**Finding the biaxial strain in the (110) plane at which YBi2ClO4 (P4/mmm) reaches a chosen density**

Calculations with PET-OMat-S+D3(BJ) in UPET 0.3.1 are used to find out which biaxial strain in the (110) plane brings the density of YBi2ClO4 (P4/mmm) to 7.508 g/cm³, to within 0.010 g/cm³. No settings other than 0, +0.75, +1.5 and +2.25 % can be used in the calculations.

The first run, at 0 %, gives 7.596 g/cm³. At this stage the value is too high. Since stretching a crystal usually lowers its density, the search moved to +0.75 %, and the calculation there gave 7.507 g/cm³. This is within the tolerance of the target, so the search ends here.